# A search over crystals that contain oxygen for a given Fermi velocity

The question here is which of 10 crystals that contain oxygen has a Fermi velocity of 3.00 ×10⁵ m/s, within 0.20 ×10⁵ m/s. The Fermi velocity is calculated with r2SCAN in GPAW, one candidate at a time. The crystal structures were relaxed beforehand with a different method, PBE.

Below, each candidate is listed with its mean atomic mass, which was known beforehand.

```
candidate        mean atomic mass (u)
NaInO (P4/mmm)                  51.27
VWCO (P3m1)                     65.70
CsO2 (I4/mmm)                   54.97
CuAgO2 (C2/m)                   50.85
InCuO2 (P4mm)                   52.59
NbWCO (P3m1)                    76.19
CaCuO2 (P4/mmm)                 33.91
CdCuO2 (P4/mmm)                 51.99
CuO (P4_2/mmc)                  39.77
InAgSO (P3m1)                   67.69
```

The choice was guided by earlier results for crystals that contain oxygen, where those with a higher mean atomic mass mostly had a lower Fermi velocity.

Starting with CsO2, the result was 0.83 ×10⁵ m/s. Since the result is below the target, I moved to a lower mean atomic mass and took CuO (39.77 u), which gave 2.98 ×10⁵ m/s. That matches the target of 3.00 ×10⁵ m/s within the tolerance, so this is the crystal I was looking for. It took two runs to find it.